## Picking one of the strontium-doped crystals that contain oxygen by its maximum gap near the Fermi level

The question here is which of 11 strontium-doped crystals that contain oxygen has a maximum gap near the Fermi level of 4.156 eV, within 0.100 eV, where the maximum gap near the Fermi level is calculated with PBEsol in VASP one candidate at a time. The table below collects the change in volume per atom for every candidate, taken from earlier calculations.

| candidate | crystal structure | defect | change in volume (%) |
|---|---|---|---|
| InGaZnO4 | R3m | Sr-doped, cell of 28 atoms | 2.8 |
| NaScO2 | R-3m | Sr-doped, +4.5% biaxial strain in the (0001) plane, cell of 28 atoms | 1.4 |
| LaAlO3 | R-3c | Sr-doped, cell of 40 atoms | 0.0 |
| KNbO3 | R3m | Sr-doped, cell of 35 atoms | -1.1 |
| Ba2ZrPbO6 | Fm-3m | Sr-doped, cell of 40 atoms | -0.5 |
| Ba3Hf2SnO9 | P4/mmm | Sr-doped, cell of 30 atoms | -0.6 |
| BaZrO3 | cubic perovskite | Sr-doped, cell of 40 atoms | -0.5 |
| LaNbO4 | C2/c | Sr-doped, cell of 24 atoms | 2.4 |
| Y2Si2O7 | C2/m | Sr-doped, cell of 33 atoms | 2.5 |
| LaY2AlO6 | R3 | Sr-doped, cell of 30 atoms | 0.6 |
| MgO | rock salt | Sr-doped, cell of 54 atoms | 3.4 |

The choice is guided by a pattern seen in earlier results for strontium-doped crystals that contain oxygen: a larger change in volume per atom mostly comes with a larger maximum gap near the Fermi level.

For Sr-doped Ba2ZrPbO6, the first candidate, the calculation yields 2.301 eV. Below target. A candidate with a larger change in volume per atom is taken: Sr-doped Y2Si2O7, change in volume per atom = 2.5 %, giving 4.799 eV. A straight line through the last two results puts the target at a change in volume per atom of about 1.7 %. Of the remaining candidates, Sr-doped NaScO2 comes nearest with 1.4 %, and it gives 3.849 eV. Below target. The next choice is Sr-doped LaNbO4, with a larger change in volume per atom of 2.4 %. Its result is 4.170 eV. That matches the target of 4.156 eV closely enough, and this crystal is the one the search was after.